## Finding the strain along [001] under uniaxial stress at which Nb2O5 (Cmmm) has the volume per atom we want

Which strain along [001] under uniaxial stress brings the volume per atom of Nb2O5 (Cmmm) to 13.94 Å³? We accept anything within 0.02 Å³. To find out, we run r2SCAN in the unnamed plane-wave code. There are runs at -1, 0, +1 and +2 %. Those are the only settings we can use.

The search begins at 0 %, which gives 13.81 Å³. The value came out too low. What we know is that stretching a crystal usually gives it more volume. So +2 % is the sensible next step. It gives 14.05 Å³. The last two runs define a straight line. That line reaches the target around +1.1 %. So we go to +1 %, which gives 13.93 Å³. That is close enough to the target. The search took three runs.